Finding the share of Zn replaced by Cu that gives CaZn5 (P6/mmm) a chosen mean nearest-neighbour distance

The target is a mean nearest-neighbour distance of 2.5696 Å for CaZn5 (P6/mmm), within 0.0050 Å, and the variable to adjust is the share of Zn replaced by Cu. Each run was a calculation with vdW-DF-cx in SIESTA 5.4.2. In practice, runs were possible at the following settings and no others: 0, 40, 60, 80 and 100 %.

At 100 %, the first calculation gives 2.5472 Å. The first run used the setting at one end of the available range, and the value it gave was too low. This meant that only the settings on one side of it were left to try, so the next run used 80 %, which gave 2.5690 Å. The result is within the tolerance of the target, so the search finished after two runs.